We look for a mean nearest-neighbour distance of 2.939 Å, within 0.030 Å, among 12 crystals that contain tin. The candidates are calculated one after the other with LDA, run in CP2K 2026.2. The mean atomic mass is already known for every candidate. It is listed below.

\begin{tabular}{lrr}
\hline
candidate & structure & mean atomic mass (u) \\
\hline
CdSnP2 & R3m & 73.27 \\
SiGe4SnN8 & C2/m & 39.24 \\
LaNi2Sn2 & I4/mmm & 98.74 \\
Si3Ge9Sn4 & P3m1 & 75.80 \\
Sn2Se3S & P-3m1 & 84.40 \\
Si3Sn2 & R-3m & 64.33 \\
GeSnSb8Te14 & P2/m & 122.99 \\
CuAg2Sn & Pmn2\_1 & 99.50 \\
Sn3SeS5 & P3m1 & 66.16 \\
ZrSnTe & P4/nmm & 112.51 \\
Sn3Te2S & I4/mmm & 107.23 \\
SnC & R3m & 65.36 \\
\hline
\end{tabular}

In earlier results for crystals that contain tin, crystals with a higher mean atomic mass mostly show a larger mean nearest-neighbour distance. The choice of candidate follows this trend.

The first candidate is Si3Ge9Sn4, which gives 2.450 Å. We are below the target, so the next crystal should have a higher mean atomic mass. ZrSnTe fits, with 112.51 u, and gives 2.956 Å. We are now within the tolerance, so this is the crystal the search was meant to find.